Formation energy across crystals of space group I-42m: finding a crystal with a set value

Using MACE and MACE-MPA-0+D3(BJ), the formation energy of 11 crystals of space group I-42m is calculated candidate by candidate until one reaches -1.86 eV/atom within 0.10 eV/atom. We start from the mean atomic mass, which is known for all candidates:

| candidate | mean atomic mass (u) |
|---|---|
| CaZrAl2O6 | 28.13 |
| SrZrAl2O6 | 32.88 |
| LuScAl2O6 | 36.99 |
| AlCd2AuTe4 | 119.90 |
| Ag2HgSiTe4 | 119.35 |
| BaAl2SnO6 | 40.60 |
| ZnGa2S4 | 47.58 |
| AlCd2CuTe4 | 103.22 |
| AlCd2AgTe4 | 108.76 |
| BaSrZr2O6 | 50.34 |
| BaTiAl2O6 | 33.52 |

Since earlier results for crystals of space group I-42m show that a higher mean atomic mass mostly comes with a higher formation energy, the mean atomic mass serves as a guide. Starting with AlCd2CuTe4, the calculation gives a formation energy of -0.29 eV/atom. To bring the result down, the search picks a crystal with a lower mean atomic mass: ZnGa2S4 (47.58 u). It gives -0.83 eV/atom. Too high, then. Next is SrZrAl2O6, whose mean atomic mass of 32.88 u is lower, and it yields -3.25 eV/atom. A straight line through the last two results puts the target at a mean atomic mass of about 41.32 u. Of the remaining candidates, BaAl2SnO6 (40.60 u) comes nearest and gives -2.55 eV/atom. In this exercise the search finds no crystal. The results so far, read with the guiding rule, narrow the mean atomic mass of the wanted crystal to the range from 40.60 u to 47.58 u. No untried candidate has a value in that range. The best result, -2.55 eV/atom, belongs to BaAl2SnO6.